The aim is to find the pressure that gives K2NbSbO6 (P4/mmm) a mean nearest-neighbour distance of 2.1292 Å, within 0.0030 Å. This is worked out with a series of calculations using PET-MAD-S 1.6+D3(BJ) in UPET. Results can be obtained for 0, 5, 10, 15 and 20 GPa and nothing in between.

The first run, at 15 GPa, gives 2.0978 Å. With the current value too low, we can use a simple physical fact. Pressure usually brings the atoms closer together. Following this, the search moves to 5 GPa and obtains 2.1300 Å. That is close enough, and the search ends.